A worked search: the density of crystals of four elements

In this example we had 12 crystals of four elements and wanted to find one with a density of 5.396 g/cm³, within 0.100 g/cm³. We calculated the density with PET-MAD-S 1.6 in UPET 0.3.1, one candidate at a time.

Before starting, we collected the known mean atomic mass of each candidate in a table.

```
candidate    structure  mean atomic mass (u)
InCuAgAu          Pmm2                120.80
Na8InAg3Pb4      P-6m2                 90.70
Sn2Pb2SeS3         R3m                103.37
CrW2MoO12         Imm2                 44.23
Zn2Ga3InTe8         C2                105.40
AlTl4AgH8         Cmmm                 68.60
Zr5HfC3N3           Cm                 59.39
LiCuBrF            R3m                 42.35
YScAl2N4          Pmm2                 30.48
GaSb2AsP2        I-4m2                 75.02
Zn2Al3InSe8         C2                 68.45
WMo2TeO12           P4                 43.46
```

From earlier results we knew that, for crystals of four elements, the density mostly rose with the mean atomic mass. So when we needed a higher density, we looked at candidates with a higher mean atomic mass.

1. We began with Zn2Ga3InTe8 and obtained a density of 5.566 g/cm³.
2. Since the value was too high, the next candidate needed a lower mean atomic mass. We took Sn2Pb2SeS3 (103.37 u), which gave 6.494 g/cm³.
3. With Sn2Pb2SeS3 the value went the wrong way, even though the rule of thumb said otherwise. The mean atomic mass was clearly not the only factor. We kept searching. We were above the target. Following the rule of thumb, we tried Na8InAg3Pb4, whose mean atomic mass of 90.70 u is lower. The result was 5.395 g/cm³.

That was close enough, and we had found the crystal we were after.